Candidates among crystals that contain oxygen for a specified minimum direct gap

I search 13 crystals that contain oxygen for a minimum direct gap of 4.99 eV ± 0.20 eV, calculating one candidate after another with HSE06 in the unnamed plane-wave code. All calculations start from structures relaxed with PBEsol. Below, I list the known mean atomic mass of every candidate.

```
candidate	mean atomic mass (u)
ZrHf2Pb3O9 (P4mm)	81
Sc2Si2O7 (C2/m)	23
HfTiO4 (Pc)	48
Ta2O5 (Pmmn)	63
ZrHfGe2O8 (C222)	45
BaZr2PbO6 (P4/mmm)	62
La2ReO5 (P4/n)	68
AlHO2 (Pa-3)	15
SrZnTeO (Cmcm)	74
ScTaPb2O6 (Pmm2)	74
CaTiO3 (P4mm)	27
Si3SnO8 (P3m1)	28
MgSiO3 (Pnma)	20
```

Within crystals that contain oxygen, earlier results link a higher mean atomic mass to a smaller minimum direct gap in most cases. I let this steer the search.

The search begins with ZrHf2Pb3O9, with a minimum direct gap of 3.72 eV.

Since the value falls short, I move to a lower mean atomic mass and choose Ta2O5 (63 u). The result is 4.37 eV.

Drawing a straight line through the last two points, I expect the target at a mean atomic mass of roughly 46 u. I pick ZrHfGe2O8 (45 u) and get 4.78 eV.

Too low. I pick Si3SnO8, with a lower mean atomic mass of 28 u, and get 5.05 eV.

That puts it within the tolerance of the target, so this is the crystal sought, found after four runs.